Tuning the maximum zone-centre phonon frequency without LO shift of TiO2 (C2/m) through the pressure

For TiO2 (C2/m), the pressure is varied until the maximum zone-centre phonon frequency without LO shift reaches 850.0 cm⁻¹ within 2.0 cm⁻¹. Each run is a PBE calculation in the unnamed code. At present, the runs are limited to 0, 2, 4 and 6 GPa.

The search opens with a run at 0 GPa, which gives 815.0 cm⁻¹.
A first run at the edge of the range gave a value that was too low. Because settings remain on one side only, 4 GPa is tried next. It gives 839.6 cm⁻¹.
By a linear estimate from the last two runs, the target lies at about 5.7 GPa. Running at 6 GPa, the nearest available setting, gives 851.3 cm⁻¹.
That result is close enough to 850.0 cm⁻¹, and the search stops after three runs.